Among 13 crystals that contain germanium, one is sought whose minimum direct gap equals 5.75 eV within 0.20 eV. The candidates are calculated one after the other with HSE06@PBE in GPAW 26.7.0. Before these calculations, the structures were relaxed with PBEsol.

The mean atomic mass is known for every candidate and is given in the following table.

| candidate | structure | mean atomic mass (u) |
|---|---|---|
| SiGe3Sn2N8 | Pm | 43 |
| CdGeN2 | R-3m | 53 |
| MgGeO3 | Cmcm | 29 |
| Si3Ge6Sn | Cm | 64 |
| ZrGeTe4 | Cmc2_1 | 112 |
| Hf3Ge3N8 | Pm | 62 |
| Hf2SiGeO8 | I-4 | 49 |
| Al4GeO8 | C2/m | 24 |
| Na3AlGeSe | Ima2 | 41 |
| SiGe | Cc | 50 |
| Si7Ge9 | Pm | 53 |
| HfSi2Ge3N8 | C2 | 40 |
| Ca2Ge | antifluorite | 51 |

Among crystals that contain germanium, the minimum direct gap has in earlier results mostly fallen as the mean atomic mass rises, and the search is guided accordingly. The first candidate is HfSi2Ge3N8, whose minimum direct gap comes out as 3.23 eV. The result lies below the target. The next choice is therefore Al4GeO8, whose mean atomic mass of 24 u is lower. Its result is 5.87 eV. This crystal therefore satisfies the condition, and the search ends after two runs.